We calculate the maximum atomic spin moment of 11 crystals that contain nickel one by one with PBE in FLEUR MaX-R8.1 until one lands within 0.100 μB of 0.430 μB. The structures are relaxed with PBEsol first and then used as they are.

The table below lists the density of states near the Fermi level of each candidate from earlier calculations.

```
candidate	DOS within 0.2 eV of the Fermi level (states/eV per atom)
NiCu (Pmmn)	0.97
CrNiAs (P-62m)	0.53
Mn3NiAs (P4/mmm)	0.78
Fe2CoNi (Pmmm)	1.04
FeNi3 (Cu3Au type)	0.74
YCoNi4 (Cmmm)	1.14
Al3Co2Ni2 (R-3m)	1.08
FeNiB (Ima2)	0.78
Co2Ni2Pd (R-3m)	1.21
Ni2Cu3 (R-3m)	0.92
TmNiSb (half-Heusler)	4.50
```

Among crystals that contain nickel, those with a higher density of states near the Fermi level mostly have a smaller maximum atomic spin moment, according to earlier results. We use this to choose the next candidate. The first candidate is NiCu, with a maximum atomic spin moment of 0.308 μB. Too low. The next choice is Mn3NiAs, with a lower density of states near the Fermi level of 0.78 states/eV per atom, and it returns 3.784 μB. To bring the value down, we pick a crystal with a higher density of states near the Fermi level, Ni2Cu3 at 0.92 states/eV per atom. It gives 0.398 μB. The result lies within the tolerance, so this is the crystal we look for, found after three runs.